Tuning the bulk modulus of GaSb (zinc blende) by pressure

For GaSb (zinc blende), the bulk modulus should reach 61.83 GPa, give or take 0.50 GPa. The setting varied is the pressure, and each run uses PBEsol in Quantum ESPRESSO 7.5. Runs are available only at the following settings: 0, 0.5, 1 and 2 GPa.

Starting at 0 GPa, the calculation gives 51.43 GPa.

A first run at the edge of the range gave too low a value. There is nothing further out to try, so the search moves inward to 1 GPa, which yields 56.44 GPa.

A straight line through the last two runs reaches the target at about 2.08 GPa. The nearest available setting is 2 GPa, which gives 61.56 GPa.

That falls within the tolerance, which completes the search in three runs.